## Ta2O5 (I4/mmm): which pressure gave the density we were after

The question was at which pressure the density of Ta2O5 (I4/mmm) would reach 5.72 g/cm³, within 0.01 g/cm³, and we answered it with PBE calculations in CP2K 2026.2. Only the settings 0, 1.5, 3, 4.5 and 6 GPa are admissible for the calculations.

We opened with a run at 0 GPa. It returned 5.58 g/cm³. At this point the value was too low. We knew that pressure raises the density, so we moved to 1.5 GPa, which gave 5.64 g/cm³. We drew a straight line through the last two points, which hit the target near 3.5 GPa. We ran at 3 GPa, the closest setting we had, and got 5.70 g/cm³. That step went the right way but not far enough, so we went further, to 4.5 GPa. It gave 5.75 g/cm³. We ran out of settings without a match. The neighbouring settings 3 GPa and 4.5 GPa bracketed 5.72 g/cm³, yet both results missed the tolerance. Of the two, 3 GPa came closest, at 5.70 g/cm³. Drawing a straight line between them put the target at roughly 3.6 GPa.